# Crystals that contain zirconium with a specified Young's modulus

The task is to find, among 11 crystals that contain zirconium, one with a Young's modulus within 7 GPa of 187 GPa. Each candidate requires a separate PET-OMat-S calculation in UPET 0.3.1.

Values of formation energy for the candidates, from earlier calculations:

\begin{tabular}{lrr}
\hline
candidate & structure & formation energy (eV/atom) \\
\hline
ZrNbSi4 & F222 & -0.53 \\
ZrHfV4H8 & I-4 & -0.33 \\
ZrPt4MoSi6 & Pm & -0.63 \\
ZrZn & CsCl type & -0.29 \\
ZrHfSi2 & Pmc2\_1 & -0.88 \\
Zr5CrN6 & Pmmm & -1.55 \\
ZrTiVSi6 & P2 & -0.46 \\
ScZrPt4 & F-43m & -0.90 \\
ZrTaNb4N6 & C2/m & -1.10 \\
ZrHf2V & Imm2 & 0.14 \\
Zr3Hf5Si8 & C2 & -0.86 \\
\hline
\end{tabular}

Earlier results for crystals that contain zirconium show that those with a higher formation energy mostly have a lower Young's modulus. This guides the choice of the next candidate.

Run 1: ZrZn, 103 GPa.

The result falls short of the target. The next candidate has a lower formation energy: Zr3Hf5Si8 (-0.86 eV/atom), giving 220 GPa.

From a straight line through the two latest results, the formation energy sought is about -0.70 eV/atom, so ZrPt4MoSi6, whose formation energy of -0.63 eV/atom is nearest among those remaining, is calculated next. It gives 188 GPa.

This is the crystal sought. The search is complete after three runs.